Of 15 crystals that contain tellurium, we looked for one with an effective hole mass of 4.124 mₑ to within 0.070 mₑ, calculating the effective hole mass with r2SCAN in VASP 6.6.1 for one candidate at a time. Structural relaxation had been done separately, with rev-vdW-DF2.

Earlier calculations had given the band gap for every candidate, as listed below.

| candidate | band gap (eV) |
|---|---|
| GeBi2Te3Se (R3m) | 0.4 |
| Sn2Pb2Te3Se (Pm) | 0.6 |
| Mo4Te6SeS (Pm) | 0.7 |
| Ge8Te3Se4S (Pm) | 0.5 |
| TlAgTeO3 (Iba2) | 2.4 |
| SnBiSbTe4 (R3m) | 0.4 |
| WMoTe2SeS (P3m1) | 0.6 |
| ScGeBiTe4 (R3m) | 0.8 |
| GeSnTeS (Pmc2_1) | 0.3 |
| MoTeSe (Pmmn) | 0.9 |
| GeSnTeSe (Pmc2_1) | 0.5 |
| GeBi2Te4 (R3m) | 0.4 |
| ScGe2SbTe5 (P3m1) | 0.4 |
| PbTe (Cmcm) | 0.9 |
| W2Mo2Te7S (Pm) | 0.8 |

For crystals that contain tellurium, a larger band gap had mostly come with a larger effective hole mass in earlier results, so the search followed that trend. For the first candidate, Sn2Pb2Te3Se, the effective hole mass came out as 0.223 mₑ. Since the result was too low, we chose TlAgTeO3, with a larger band gap of 2.4 eV. It gave 4.160 mₑ. It met the target of 4.124 mₑ, so no further crystals were examined.